Li2Te (antifluorite): pressure required for a given lattice parameter a

Calculations with PBE in SIESTA were used to find at which pressure the lattice parameter a of Li2Te (antifluorite) came to 6.46 Å, within 0.01 Å. At no setting other than 0, 0.5, 1 and 1.5 GPa was a run possible.

Starting at 0 GPa, the calculation returned 6.58 Å. The result up to this point was too high. Because pressure usually shortens the lattice parameters, the setting was changed to 0.5 GPa. This gave 6.53 Å.

The straight line through the two most recent results crossed the target near 1.20 GPa. At 1 GPa, the nearest available setting, the result was 6.50 Å. A straight line through the last two runs reached the target at about 1.67 GPa. The nearest available setting, 1.5 GPa, gave 6.45 Å. This met the tolerance, and the search stopped after four runs.